## Which of the crystals of space group P2/m has the formation energy I want?

The task: find among 12 crystals of space group P2/m one whose formation energy is −1.0728 eV/atom, within 0.0400 eV/atom. I worked through the candidates one at a time with optB88-vdW in CP2K. I started from earlier calculations, which provide the mean nearest-neighbour distance of every candidate, as listed below.

\begin{tabular}{lr}
\hline
candidate & mean nearest-neighbour distance (Å) \\
\hline
CaLuScTe2Se2 & 2.806 \\
ZrSnTe4 & 2.952 \\
HfPtS4 & 2.470 \\
TaNb2ReS8 & 2.460 \\
ZnHgPb6Se8 & 2.813 \\
ZnHgPb6S8 & 2.690 \\
TaV2ReS8 & 2.391 \\
PtMoTe4 & 2.751 \\
Sn4Te2SeS & 3.076 \\
Sn3Pb5Se8 & 3.087 \\
ZnHgPb6Te8 & 2.996 \\
Ge4Te2SeS & 2.875 \\
\hline
\end{tabular}

Earlier results for crystals of space group P2/m show that those with a larger mean nearest-neighbour distance mostly have a higher formation energy, and I used this to guide my choice.

1. The search opens with ZnHgPb6Te8, whose formation energy turns out to be −0.3600 eV/atom.
2. Since the value is too high, I chose ZnHgPb6S8, with a mean nearest-neighbour distance of 2.690 Å, which is smaller. The result is −0.6674 eV/atom.
3. That is too high, so next comes a crystal with a smaller mean nearest-neighbour distance: HfPtS4, with 2.470 Å. It gives −1.1060 eV/atom.

This crystal fits the target of −1.0728 eV/atom, and I stopped there after three runs.